Search over strain along [0001] under uniaxial stress for SiGe2Sn (R3m): the volume per atom should come to 24.45 Å³ within 0.04 Å³. Calculations: PBEsol, the unnamed code. Calculations can be done at -2.4, -1.2, 0, +1.2 and +2.4 % only.

The first run, at 0 %, gives 24.80 Å³. The value so far is too high. Since stretching a crystal usually gives it more volume, the next setting is −1.2 %, which gives 24.62 Å³. The last two points put the target near −2.3 % on a straight line. Run at −2.4 %, the nearest available, gives 24.45 Å³. This meets the target within the tolerance, and no further runs are needed.

The table gives every run in the order it was carried out.

| strain (%) | volume per atom (Å³) |
|---|---|
| 0 | 24.80 |
| −1.2 | 24.62 |
| −2.4 | 24.45 |